# Search among crystals of space group R3m for a set band gap

Among 13 crystals of space group R3m, one with a band gap of 3.63 eV (tolerance 0.10 eV) is sought. The band gap is calculated candidate by candidate using LDA in GPAW. All structures used here had previously been relaxed with PBEsol. For each candidate, the mean atomic mass is known in advance:

```json
[
  {"candidate": "RbLiIBr", "mean atomic mass (u)": 75},
  {"candidate": "Mg2AsI", "mean atomic mass (u)": 63},
  {"candidate": "Ca2TeSe", "mean atomic mass (u)": 72},
  {"candidate": "TlBiTeSe", "mean atomic mass (u)": 155},
  {"candidate": "Tl3SbSe3", "mean atomic mass (u)": 139},
  {"candidate": "ZrCdSb2", "mean atomic mass (u)": 112},
  {"candidate": "AlIn3SbAs3", "mean atomic mass (u)": 90},
  {"candidate": "RbBrO3", "mean atomic mass (u)": 43},
  {"candidate": "Al2O3", "mean atomic mass (u)": 20},
  {"candidate": "MgPbTeSe", "mean atomic mass (u)": 110},
  {"candidate": "ScInN2", "mean atomic mass (u)": 47},
  {"candidate": "HfWSiC", "mean atomic mass (u)": 101},
  {"candidate": "CdHg3Te3Se", "mean atomic mass (u)": 147}
]
```

In earlier results for crystals of space group R3m, those with a higher mean atomic mass have mostly had a smaller band gap. This trend, which holds for crystals of space group R3m, is used to guide the choice.

The search starts with ZrCdSb2, which gives 0.00 eV. The result falls short of the target, so a crystal with a lower mean atomic mass is needed. Al2O3, with 20 u, gives 4.12 eV. Drawing a straight line through the two latest results gives a mean atomic mass of about 31 u. RbBrO3, with 43 u, is the nearest of those remaining and gives 3.67 eV. This is the crystal that matches 3.63 eV, so the search finishes here.